The density of crystals that contain platinum: selecting a candidate with a desired value

The aim here is to identify, among 11 crystals that contain platinum, a crystal whose density equals 12.669 g/cm³ within 0.300 g/cm³. Candidates are calculated one after another with PET-OMAD-S in UPET 0.3.1. For each candidate, the mean atomic mass is already available and is listed below.

| candidate | mean atomic mass (u) |
|---|---|
| Zr2PdPtSi4 (Pm) | 74.54 |
| TiAlPt2 (P4mm) | 116.25 |
| PdPtSi (P-62m) | 109.86 |
| Zn3Pt3Sn2 (R3m) | 127.35 |
| PtGe2 (Pnnm) | 113.45 |
| LiGaCdPt (F-43m) | 96.04 |
| Pt2PbTeS2 (P-4m2) | 131.51 |
| Pt10Si2SnPb (Pmmm) | 166.63 |
| CdPt (WC type) | 153.75 |
| Pt3Rh5 (I4/mmm) | 137.47 |
| PdPtGe (Pm) | 124.71 |

For crystals that contain platinum, earlier results suggest that a higher mean atomic mass usually accompanies a higher density, and the candidates are chosen with this in mind.

The first candidate is Zr2PdPtSi4, for which the density comes out as 8.030 g/cm³.

To raise the result, the search moves to a higher mean atomic mass, selecting PtGe2 (113.45 u). The value obtained is 10.813 g/cm³.

A straight line through the last two results places the target at a mean atomic mass of about 139.40 u. Of the remaining candidates, Pt3Rh5 comes closest, with 137.47 u, and gives 16.291 g/cm³.

A straight line through the preceding two results meets the target at a mean atomic mass of approximately 121.59 u. The candidate closest to this is PdPtGe, with 124.71 u, and it yields 13.889 g/cm³.

A linear estimate from the last two results suggests a mean atomic mass of roughly 118.23 u. Among the candidates left, TiAlPt2 (116.25 u) is nearest, and its calculation yields 12.478 g/cm³.

This crystal thus satisfies the criterion, and the search ends here.